## What biaxial strain in the (001) plane gives GaAlP2 (P-4m2) the volume per atom we want?

The question here is which biaxial strain in the (001) plane brings the volume per atom of GaAlP2 (P-4m2) to 21.080 Å³, within 0.020 Å³. We answer it with PBE calculations in VASP. Results can be obtained for 0, +0.5, +1 and +1.5 % and nothing in between.

A first calculation at 0 % yields 20.860 Å³. Physics gives a clear hint here, since stretching a crystal usually gives it more volume. As the value so far is too low, the next step is +0.5 %, which yields 20.973 Å³. The linear estimate from the last two runs is about +0.97 %. The nearest setting to that is +1 %, and the run there gives 21.084 Å³. This meets the target of 21.080 Å³ within the tolerance, so no further runs are needed. In all, the search took three runs.